### CuSn (NiAs type): share of Cu replaced by Au required for a given density

Task: find the share of Cu replaced by Au at which the density of CuSn (NiAs type) reaches 7.82 g/cm³, within 0.20 g/cm³. Calculations use PBE in VASP 6.6.1. Calculations are restricted to the settings 0, 25, 50, 75 and 100 %.

Starting at 50 %, the result is 9.62 g/cm³. The value exceeds the target. To establish which way to go, a run at 75 % follows. It gives 10.35 g/cm³. Moving the other way, to 0 %, gives 7.83 g/cm³. The search ends here, since the result is close enough to the target. Total: three runs.